At which pressure does the density of BiSbTe2Se (R3m) reach 7.13 g/cm³, within 0.05 g/cm³? We answer this with PBE+D3 calculations in CP2K. Runs can be performed at 0, 1.5, 3 and 6 GPa, but not at any intermediate setting.

A first run at 0 GPa gives 6.79 g/cm³. Because pressure raises the density, a value that is too low points toward 1.5 GPa. That run gives 7.14 g/cm³. This is within the tolerance, so the search ends here after two runs.